This entry seeks the biaxial strain in the (100) plane at which Si2GeN4 (Pm) has a band gap of 3.24 eV. A deviation of 0.03 eV is accepted. The runs use GFN1-xTB in tblite 0.8.0. Only the settings -1.2, 0, +1.2 and +2.4 % are available for runs.

A first calculation at 0 % yields 3.73 eV. The value is too high. One run gives no direction. The second run, at +1.2 %, yields 3.50 eV. A straight line through the last two runs reaches the target at about +2.6 %. The nearest available setting is +2.4 %. It gives 3.23 eV. This lies within the tolerance, and the search ends.